# A target bulk modulus among crystals of three elements

A bulk modulus of 210.45 GPa, within 6.00 GPa, is wanted from one of 12 crystals of three elements. Calculations with PBEsol in VASP test the candidates one after another. The mean nearest-neighbour distance of every candidate is known from earlier calculations. The table lists them.

| candidate | structure | mean nearest-neighbour distance (Å) |
|---|---|---|
| Sc2GaN3 | P-3m1 | 2.19 |
| Ca4P2O | I4/mmm | 2.51 |
| Ca2ZnO3 | P-3m1 | 2.28 |
| SiGeSn2 | P-4m2 | 2.61 |
| Ti8CN3 | Cmmm | 2.06 |
| LaPtSb | half-Heusler | 2.93 |
| CaCdO2 | P-4m2 | 2.21 |
| Ta3NbP4 | C2 | 2.51 |
| LaSiGe | P6_3/mmc | 2.72 |
| RbInBr4 | P2_1/c | 2.75 |
| InAuSn2 | P4/mmm | 3.17 |
| HfTiSi | P-62m | 2.63 |

Earlier results on crystals of three elements show mean nearest-neighbour distance and bulk modulus moving in opposite directions in most cases. So a larger mean nearest-neighbour distance points to a lower bulk modulus. First comes CaCdO2, with a result of 76.96 GPa. The value is too low. Next comes Ti8CN3, whose mean nearest-neighbour distance is smaller, at 2.06 Å. It gives 213.24 GPa. So this crystal is the one. The search took two runs.